Search among crystals that contain manganese for a given volume per atom

Problem: which of 12 crystals that contain manganese has a volume per atom of 28.127 Å³, within 0.500 Å³? The volume per atom is calculated with PET-OMat-S in UPET, one candidate at a time. The mean atomic mass is already known for each candidate and is listed below.

```
candidate           mean atomic mass (u)
La2MnFeO6 (Fm-3m)                  48.46
MnRuP2 (P2_1/m)                    54.49
MnFeCo2B2 (Fmm2)                   41.71
MnInNiIr (F-43m)                  105.17
MnNi3Pt2 (P4/mmm)                 103.53
Mn2FePt (Pmmm)                     90.20
Mn3WO6 (R-3)                       44.46
MnCo2RuSn2 (P-3m1)                 85.22
Na2Ta3MnO8 (R3m)                   55.13
MnZnS2 (Cm)                        46.11
Ca2HfMnBi4 (P-4m2)                143.69
MnCoB2 (I-4m2)                     33.87
```

For crystals that contain manganese, earlier results indicate that the volume per atom is mostly larger where the mean atomic mass is higher. The choice of candidates follows this trend. First candidate: Mn2FePt, with 11.918 Å³. Since the value is below the target, we move to a higher mean atomic mass and take Ca2HfMnBi4, whose mean atomic mass is 143.69 u. The result is 28.293 Å³. The tolerance is met, and the search ends with this crystal.